The aim is to find the thickness of a film with (110) faces at which the electron affinity of CdO (zinc blende) reaches 5.122 eV, within 0.020 eV. This is determined by calculations with PBE in Quantum ESPRESSO 7.5. Structural relaxation preceded these calculations and was performed with PBEsol. The setting can take only the values 3.6, 5.4, 7.2 and 9 Å, and no others are available for calculation.

The initial run is made at 7.2 Å and gives 5.063 eV. This value is too low, and a single run does not show which way to go. A second run is therefore made at 5.4 Å, giving 4.715 eV. The direction of the last step was wrong. A run at 9 Å, on the opposite side, yields 5.118 eV. As this is within the tolerance of the target value, no further runs were made. The search required three runs.